Searching crystals that contain lithium for a chosen density of states near the Fermi level

Among 8 crystals that contain lithium, we look for one whose density of states near the Fermi level is 0.248 states/eV per atom, give or take 0.030 states/eV per atom, using PBE+D3 in VASP to calculate one candidate after another. Earlier calculations supply one number per candidate, the mean nearest-neighbour distance:

```
candidate   structure  mean nearest-neighbour distance (Å)
LiPb        CsCl type                                 3.04
Ca4Li2ZnCd       R-3m                                 3.23
Li3Pb           Fm-3m                                 2.85
LiBi           P4/mmm                                 3.14
Ca4Li2CdHg       R-3m                                 3.27
Ca4Li2CdAg       R-3m                                 3.26
Li2Mg3Au        P-3m1                                 2.79
Li2AgSn2     I4_1/amd                                 2.74
```

Among crystals that contain lithium, a larger mean nearest-neighbour distance has mostly gone with a higher density of states near the Fermi level in earlier results, and the search uses this to pick candidates.

1. The first candidate is Li3Pb, with a density of states near the Fermi level of 0.312 states/eV per atom.
2. Since the result is too high, the search turns to Li2Mg3Au, whose mean nearest-neighbour distance is smaller at 2.79 Å. Its result is 0.338 states/eV per atom.
3. Contrary to the rule of thumb, Li2Mg3Au lands further from the target, a sign that mean nearest-neighbour distance alone does not decide the outcome. We go on. Since the result is too high, the search turns to Li2AgSn2, whose mean nearest-neighbour distance is smaller at 2.74 Å. Its result is 0.239 states/eV per atom.

This crystal meets the target, and the search stops here.